For TaMoN2 (P-3m1), the volume per atom should reach 10.00 Å³, within 0.02 Å³. The biaxial strain in the (10-10) plane needed is found with PBEsol in Quantum ESPRESSO. Calculations are available only at -1.6, -0.8, 0, +0.8 and +1.6 %.

The first run, at −0.8 %, gives 10.08 Å³. The value so far is too high. Since stretching a crystal usually gives it more volume, the next setting is −1.6 %, which gives 9.99 Å³.

The result is within the tolerance, and no further run is needed. Between the runs, exactly 10.00 Å³ corresponds to about −1.511 %.